Matching a wanted electron affinity within a set of films with (001) faces that contain oxygen

Among 15 films with (001) faces that contain oxygen, we look for one with an electron affinity of 5.64 eV, to within 0.20 eV. Calculations use LDA in GPAW 26.7.0, one candidate per run. Before these calculations, the structures were relaxed with r2SCAN.

The candidates and their band gap, as found in earlier calculations, are these:

| candidate | crystal structure | film | band gap (eV) |
|---|---|---|---|
| SnO2(001) | Pbcn | 13.1 Å | 0.5 |
| SiO2(001) | rutile | 12.1 Å | 2.6 |
| MgSiO3(001) | C2/c | 4.9 Å | 3.4 |
| BaO(001) | rock salt | 11.0 Å | 2.1 |
| HfO2(001) | rutile | 8.0 Å | 3.1 |
| SiGeO4(001) | P-42_1m | 16.8 Å | 0.9 |
| BaWO4(001) | I4_1/a | 12.5 Å | 4.3 |
| BaTeO3(001) | P2_1/m | 20.3 Å | 2.7 |
| Ta2O5(001) | C2/c | 8.0 Å | 2.9 |
| Al4GeO8(001) | C2/m | 7.6 Å | 1.9 |
| CsClO4(001) | F-43m | 12.1 Å | 5.4 |
| MgGeO2(001) | Pnma | 15.1 Å | 1.5 |
| MgHf2O5(001) | Cmcm | 15.5 Å | 3.6 |
| HfSnO4(001) | P2_1/c | 5.3 Å | 2.3 |
| TiO2(001) | Pbcn | 9.8 Å | 2.5 |

The choice is guided by earlier results for films with (001) faces that contain oxygen, where a larger band gap mostly went along with a smaller electron affinity. First up is Al4GeO8(001), which gives 5.02 eV. That's too low, so next is a crystal with a smaller band gap: MgGeO2(001), at 1.5 eV. It gives 3.99 eV. With MgGeO2(001), the value moved the wrong way despite the guide, which shows that the band gap does not decide everything. We carry on. Because the result is too low, SnO2(001) is calculated next. Its band gap of 0.5 eV is smaller, and it yields 7.01 eV. Following a straight line through the last two points, we look for a band gap near 1.0 eV. That leads to SiGeO4(001) (0.9 eV), with a result of 5.55 eV. This is the crystal we were looking for, so the search ends here.